## Setting the lattice parameter a of HfWSiC (R3m) by means of pressure

Runs with r2SCAN in VASP 6.6.1 are used to find the pressure at which HfWSiC (R3m) reaches a lattice parameter a of 3.2169 Å. A deviation of up to 0.0050 Å is accepted. Calculations are available only at 0, 5, 10 and 20 GPa.

A first calculation at 0 GPa yields 3.2439 Å. A result that is too high calls for a change of setting. The change is chosen because pressure usually shortens the lattice parameters. 10 GPa is taken next. It yields 3.1926 Å.

The straight line through the last two points gives 5.3 GPa. The nearest possible setting is 5 GPa. There the value is 3.2171 Å. The result matches the target of 3.2169 Å within the tolerance. No further run is needed.